### Li9Sn4 (P6_3/mmc): setting the mean nearest-neighbour distance by biaxial strain in the (0001) plane

Our goal here: a mean nearest-neighbour distance of 2.823 Å for Li9Sn4 (P6_3/mmc), within 0.001 Å, by choosing the right biaxial strain in the (0001) plane. All runs are done with PBE in GPAW. You can pick from -0.8, 0, +0.8 and +1.6 %, and no other settings are possible for the runs.

We start at 0 % and get 2.811 Å. We know that stretching a crystal usually moves its atoms apart. With the current value too low, that points towards +1.6 %, and the run there gives 2.823 Å. That falls within the tolerance, so the search is finished.